We sought, among 9 crystals that contain molybdenum, a crystal with a maximum zone-centre phonon frequency without LO shift of 440.5 cm⁻¹ to within 10.0 cm⁻¹. Candidates were calculated one after another with PET-MAD-S 1.6 using UPET 0.3.1.

The following table gives the bulk modulus of the candidates, taken from earlier calculations.

```
candidate  structure  bulk modulus (GPa)
NbMoAs2       P2_1/m               141.7
W2MoSi5Ge         Cm               192.0
MoSiC2        P6_3mc               213.3
HfMoCN           R3m               266.6
W2MoSi5Ge       I4mm               192.8
TaWMoSi6        Fmm2               179.2
ScNbMo2         P2/m               153.8
W2MoN3         P-62m               325.2
Ta2Mo           Fmmm               152.0
```

For crystals that contain molybdenum, earlier results indicate that the maximum zone-centre phonon frequency without LO shift is mostly higher where the bulk modulus is higher. The search made use of this relation. For W2MoSi5Ge (Cm), the first candidate, the calculation yields 421.7 cm⁻¹. Since the result is too low, W2MoSi5Ge (I4mm), whose bulk modulus is higher at 192.8 GPa, was calculated next, giving 439.8 cm⁻¹. As this value matches the target within the tolerance, the search ends with this crystal, after two runs in total.